### Reaching a target volume per atom in Fe2Co2NiPt (Amm2) by adjusting the biaxial strain in the (001) plane

The question is at which biaxial strain in the (001) plane the volume per atom of Fe2Co2NiPt (Amm2) reaches 12.22 Å³, within 0.01 Å³. Calculations with PBE in VASP are used to answer it. No settings other than -2, -1, 0, +1 and +2 % can be run.

A first run at 0 % gives 12.16 Å³. Because stretching a crystal usually gives it more volume, the search can respond to a value that is too low in a definite way. It continues with +2 %. That run gives 12.28 Å³. A linear estimate based on the two most recent runs gives about +1.0 %. The nearest setting available is +1 %, and the result there is 12.22 Å³. With this value the target is reached within the tolerance. The search is complete.